For BaSrF4 (P4/mmm), the goal is a mean nearest-neighbour distance of 2.5879 Å within 0.0020 Å, and the biaxial strain in the (100) plane that gives it is sought through PBE+D3(BJ) calculations in CP2K. Runs are possible at -1, 0, +1 and +2 % only, so the answer has to be one of these settings.

Starting at 0 %, the calculation gives 2.5937 Å.

So far the result is too high, and because stretching a crystal usually moves its atoms apart, the search moves to −1 %. There the calculation gives 2.5835 Å.

No available setting reaches the target of 2.5879 Å within the tolerance. It lies between the results for the neighbouring settings −1 % and 0 %, but neither comes close enough. The closest is −1 %, with 2.5835 Å, and a straight line between the two results reaches 2.5879 Å at about −0.6 %.